Tuning the minimum direct gap of InI (Cmcm) by strain along [010] under uniaxial stress

For InI (Cmcm) I look for the strain along [010] under uniaxial stress that brings the minimum direct gap to 1.663 eV within 0.005 eV. The runs are r2SCAN+D3(BJ) calculations done in VASP. Before these calculations I relaxed the crystal structures with a different method, r2SCAN. The available settings are limited to -1.6, -0.8, 0, +0.8 and +1.6 %. No other settings can be run.

Beginning with 0 %, I get 1.616 eV. Too low. To find the direction I need a second point, and at -1.6 % I obtain 1.570 eV. On a straight line through the last two runs the target lies at about +1.63 %, so I go to +1.6 %, the nearest setting on offer. It gives 1.664 eV. The result falls inside the tolerance, and I stop the search at this point.